At which thickness of a film with (10-10) faces does the density of states near the Fermi level of Ta2C (CdI2 type) reach 0.82 states/eV per atom, within 0.01 states/eV per atom? This is determined by calculations with PBEsol in VASP. No settings other than 5.4, 8, 10.7 and 13.4 Å were considered in the calculations.

The first run, at 5.4 Å, gives 0.92 states/eV per atom.
The extreme setting used first gave too high a value. Consequently, only the settings on one side were left to be tried, and the run with 10.7 Å followed, yielding 0.68 states/eV per atom.
Since the target falls between the results at 5.4 Å and 10.7 Å, the next run is made at 8 Å, between the two. It yields 0.82 states/eV per atom.
This value lies within the tolerance, so the search was concluded after three runs.